We seek the pressure at which Ti2CN (R-3m) has a change in volume per atom of -0.8 %. A deviation of 0.1 % is accepted. The change in volume per atom is calculated with PBEsol, using the unnamed plane-wave code. Only the settings 2.5, 5, 7.5 and 10 GPa can be computed. Values between them are not available.

The first run, at 5 GPa, gives -1.7 %. The value is below the target. The direction to move is not yet known, so we try 10 GPa. The result is -3.2 %. The last two runs define a straight line. It meets the target at roughly 2.0 GPa. The closest setting available is 2.5 GPa, with a result of -0.9 %. This is within the tolerance. No further run is needed.

The table gives every run from the steps above. Rows follow the order of calculation.

| pressure (GPa) | change in volume (%) |
|---|---|
| 5 | -1.7 |
| 10 | -3.2 |
| 2.5 | -0.9 |